## Finding the pressure that gives Al2GaInO6 (R3) a chosen band gap

The task was to set the pressure so that Al2GaInO6 (R3) had a band gap of 3.043 eV, within 0.020 eV. Calculations with PBE in Quantum ESPRESSO 7.5 answered it. Runs were possible only at 0, 2, 4 and 6 GPa.

The search began at 4 GPa, which gave 3.157 eV.
That was too high. One run did not show which way to go, so we tried 6 GPa. It gave 3.233 eV.
The last step went the wrong way. We crossed to the other side, to 0 GPa. It gave 2.996 eV.
Fitting a straight line to the last two points gave about 1.2 GPa. At 2 GPa, the nearest available setting, the value was 3.077 eV.
0 GPa and 2 GPa were neighbouring settings. The target of 3.043 eV lay between their results. Neither result was within the tolerance. The closer one was 2 GPa, at 3.077 eV. A straight line between the two results reached the target at about 1.2 GPa.